We want the share of Bi replaced by As at which Bi (R-3m) has a volume per atom of 22.8 Å³, to within 0.7 Å³. The runs below use PBEsol in VASP 6.6.1. For this question, the choice is limited to 0, 12.5, 62.5, 87.5 and 100 %, since those are the only settings at which runs are possible.

The first run, at 12.5 %, gives 33.3 Å³. Since the value is too high and one run says nothing about direction, we add a run at 87.5 %, which yields 23.3 Å³. This falls inside the tolerance, so no further runs are needed. In total the search took two runs.